## A wanted mean nearest-neighbour distance for NbMoTe2Se2 (P-6m2): finding the right pressure

Here it is shown how the pressure can be found at which the mean nearest-neighbour distance of NbMoTe2Se2 (P-6m2) equals 2.6260 Å to within 0.0008 Å. Each run is a calculation with LDA in GPAW. It should be kept in mind that runs are possible at 0, 1.5, 3 and 4.5 GPa and at no other settings.

The first run is made at 0 GPa, and a value of 2.6371 Å is obtained. So far the result is too high. It is known that pressure usually brings the atoms closer together. Accordingly, 1.5 GPa is tried next, and 2.6310 Å is obtained. The next setting is found with a straight line through the last two runs, which meets the target at about 2.7 GPa. At 3 GPa, the nearest setting available, a value of 2.6258 Å is obtained. The required accuracy has been reached, and the search is finished with three runs.

A complete list of the runs, in the order in which they were made, is given below.

```json
[
  {"pressure (GPa)": 0, "mean nearest-neighbour distance (Å)": 2.6371},
  {"pressure (GPa)": 1.5, "mean nearest-neighbour distance (Å)": 2.6310},
  {"pressure (GPa)": 3, "mean nearest-neighbour distance (Å)": 2.6258}
]
```